Which share of In replaced by Al brings the volume per atom of InN (zinc blende) to 13.53 Å³, within 0.30 Å³, can be answered with r2SCAN+D4 calculations in VASP, and that is what was done here. The choice is restricted to 0, 25, 50, 75 and 100 %, since those are the only settings at which runs can be made.

Starting at 25 %, the calculation yields 14.03 Å³. That is higher than wanted. To find out in which direction to move, a second run was done at 75 %, with the result 11.47 Å³. The target is bracketed by the runs at 25 % and 75 %. Trying 50 %, which lies between the two, gives 12.69 Å³. Both 25 % and 50 % were run, and the target of 13.53 Å³ sits between their results, but neither is close enough to count. Of the two, 25 % is closer at 14.03 Å³. Drawing a straight line between the two results gives an estimate of about 34 %.